The question taken up next concerns ZnIn2SnO6 (R3): which strain along [0001] under uniaxial stress gives it a volume per atom of 12.623 Å³, to within 0.020 Å³? It is settled by calculations with MACE-MPA-0 in MACE. Calculations are available at -2.4, -1.2, 0, +1.2 and +2.4 % and at no other settings.

At 0 %, the starting point, the result is 12.507 Å³. With the current result too low, the next step follows from the fact that stretching a crystal usually gives it more volume. That step is +2.4 %, and its value is 12.673 Å³.

The linear estimate from the last two runs is about +1.7 %, and the nearest available setting, +1.2 %, yields 12.589 Å³. Both +1.2 % and +2.4 %, adjacent in the list of settings, give results on opposite sides of the target of 12.623 Å³, and neither is close enough. The nearer is +1.2 %, with 12.589 Å³. Interpolating linearly between them gives about +1.7 %.